Using UPET with PET-OMat-S, a series of runs for InP (wurtzite) was made to locate the share of P replaced by Sb that gives a lattice parameter a of 4.2091 Å to within 0.0050 Å. Only the settings 0, 5.56, 12.5 and 25 % were accessible in the calculations.

Starting at 12.5 %, the calculation yields 4.2692 Å. A second run at 0 % is needed, since the first value lies above the target and says nothing about the direction. It returns 4.2086 Å.

Since this is within the tolerance, no further runs are needed, and the search is complete after two runs. An interpolation between the runs places the exact value of 4.2091 Å at roughly 0.10 %.